Which of 16 crystals of space group Cm that contain nitrogen has a formation energy of -0.190 eV/atom, within 0.040 eV/atom? We calculate the formation energy one candidate at a time with SevenNet-l3i5 in SevenNet 0.13.0.

Known values of the volume per atom, taken from earlier calculations, are given for all candidates in the table.

| candidate | volume per atom (Å³) |
|---|---|
| AlGaIn4N6 | 14.31 |
| GaIn5N6 | 15.34 |
| Ta3Nb4VN8 | 10.84 |
| Al2In4As3N3 | 19.81 |
| ScIn3N4 | 15.71 |
| Ta3CN2 | 11.09 |
| B6PN5 | 6.68 |
| YGa4InN6 | 13.30 |
| Ga5SbAsPN2 | 18.40 |
| AlGa5P3N3 | 15.50 |
| AlGaIn6N8 | 14.73 |
| Sc4AlGa3In2N10 | 11.05 |
| YScGaN3 | 14.37 |
| AlGa5SbN5 | 14.79 |
| Sc2AlGaN4 | 10.49 |
| AlBN2 | 9.18 |

The choice is guided by earlier results for crystals of space group Cm that contain nitrogen: where the volume per atom is larger, the formation energy is mostly higher as well. The first candidate is GaIn5N6, with a formation energy of -0.017 eV/atom. The value lies above the target. Next is AlGaIn4N6, whose volume per atom of 14.31 Å³ is smaller, and it gives -0.254 eV/atom. The linear estimate from the last two results is a volume per atom of about 14.59 Å³. AlGaIn6N8, with 14.73 Å³, is nearest among those left and gives -0.176 eV/atom. The search is therefore over: this crystal meets -0.190 eV/atom.